# Finding the biaxial strain in the (001) plane that gives Si5GeSnC5 (Pm) a chosen strain normal to the plane

Here the strain normal to the plane of Si5GeSnC5 (Pm) should come out at -0.456 %, within 0.100 %. The unknown is the biaxial strain in the (001) plane. We search for it with PBE+D3(BJ) runs in CP2K 2026.2. The available settings are -2, -1, +1 and +2 %. No others can be run.

The first run is at -2 %. It gives 1.166 %.

So far the value is too high. Since a crystal that is stretched in a plane usually gets thinner across it, the search moves to -1 %. The result is 0.547 %.

A linear estimate from the last two points puts the target near +0.6 %. We run at +1 %, the closest setting on offer, and get -0.461 %.

The result falls within the tolerance. No further runs are needed.